Calculations with CP2K at the LDA level were used to find the biaxial strain in the (0001) plane for which the mean nearest-neighbour distance of GaInSe2 (R3m) lies within 0.001 Å of 2.547 Å. I could run the calculations only at the following settings: -1, 0, +1 and +2 %.

A first run at 0 % resulted in 2.538 Å. The last result was too low, and because stretching a crystal usually moves its atoms apart, the following run used +2 %. It returned 2.555 Å. From a straight line through the previous two runs, I estimated about +1.1 %. The nearest setting available was +1 %, where the value came out as 2.547 Å. The result meets the target of 2.547 Å within the tolerance, which ended the search after three runs.